# Setting the minimum direct gap of Hf2TiSe3S3 (single layer) by biaxial strain in its plane

For Hf2TiSe3S3 (single layer), the biaxial strain in its plane is sought that brings the minimum direct gap to 1.05 eV, within 0.01 eV, using SCAN calculations in GPAW. The crystal structures were relaxed beforehand with PBE. Only the settings 0, +1, +2 and +3 % can be computed.

Run one, at 0 %: 0.99 eV. Since the first run sat at the edge of the available settings and fell short of the target, the search can move in one direction only. +1 % comes next and yields 1.03 eV.

That moved toward the target but fell short, so the search continues to +2 %, which gives 1.06 eV. The value falls within the tolerance, and no further runs are needed.